The Drude plasma energy of LaC2 (I4/mmm) is to be brought to 5.872 eV, within 0.020 eV, by adjusting the pressure. Each setting is calculated with PBE using VASP 6.6.1. Calculations are available only at the following settings: 0, 2, 4, 6 and 8 GPa.

The first run, at 8 GPa, gives 5.936 eV.

The first run was made at a setting at one end of the range, and its value was too high, so only settings on one side remain. The next run therefore uses 6 GPa, which gives 5.858 eV. This is within the tolerance, and the search ends after two runs.